**A crystal with a target Young's modulus from a set of crystals that contain mercury**

Among 10 crystals that contain mercury, we search for one with a Young's modulus of 47.00 GPa, within 1.00 GPa. Candidates are calculated one at a time with r2SCAN in the unnamed plane-wave code. The table lists the mean nearest-neighbour distance of the candidates, taken from earlier calculations.

```
candidate,structure,mean nearest-neighbour distance (Å)
Cd5HgSeS5,P31m,2.56
Cu2HgSiSe4,I-42m,2.38
Hg2SeS,Cm,2.60
Mg2HgSeS2,Cm,2.49
Zn2CdHgS4,P3m1,2.40
NaHg2,P6/mmm,3.04
CdHgSeS,Pmm2,2.58
MgCdHgSe3,P3m1,2.62
Na2HgSI,P4/mmm,2.87
ZnHg2Te2S,Cm,2.52
```

Among crystals that contain mercury, a larger mean nearest-neighbour distance has mostly gone with a lower Young's modulus in earlier results. The search uses this as a guide.

The search begins with CdHgSeS, at 40.52 GPa. The value is below the target. A candidate with a smaller mean nearest-neighbour distance, Mg2HgSeS2 at 2.49 Å, gives 48.31 GPa. A straight line through the last two results puts the target at a mean nearest-neighbour distance of about 2.51 Å. Of those left, ZnHg2Te2S comes nearest (2.52 Å) and gives 46.89 GPa. With the target of 47.00 GPa met within tolerance, this crystal ends the search. In total, three runs were made.